In this example we had 14 crystals that contain aluminium and wanted to find one with a bulk modulus of 70.71 GPa, within 5.00 GPa. We calculated the bulk modulus with PBE in the unnamed code, one candidate at a time. For each candidate, the volume per atom was available from earlier calculations, and we gathered these values into the table below.

| candidate | structure | volume per atom (Å³) |
|---|---|---|
| Al6Co | C2/m | 14.885 |
| Al3GaIn2P6 | P3m1 | 22.633 |
| BeAl2O4 | P2_1/m | 10.581 |
| YAlInN3 | P3m1 | 12.093 |
| AlGa5As6 | R3 | 23.663 |
| ScAlSi2O7 | C2 | 10.732 |
| Al6As5P | P31m | 23.027 |
| HfTiAlCuO6 | R3 | 10.573 |
| AlGa4InAs6 | C222 | 24.565 |
| Al2Ga3InN6 | P-4m2 | 12.017 |
| GaAlAs2 | P-4m2 | 23.606 |
| HfAl2SnO6 | P4/mmm | 10.312 |
| AlInO3 | R3c | 10.540 |
| GaAlN2 | R-3m | 9.077 |

Among crystals that contain aluminium, a larger volume per atom had mostly gone together with a lower bulk modulus in earlier results. This pattern helped us decide which candidate to try.

The search started with Al2Ga3InN6. The calculation gave 168.87 GPa. The last value was too high, so we looked for a larger volume per atom. With 22.633 Å³, Al3GaIn2P6 fit, and it gave 72.49 GPa. We found our crystal: Al3GaIn2P6, with 72.49 GPa. In total we made two runs.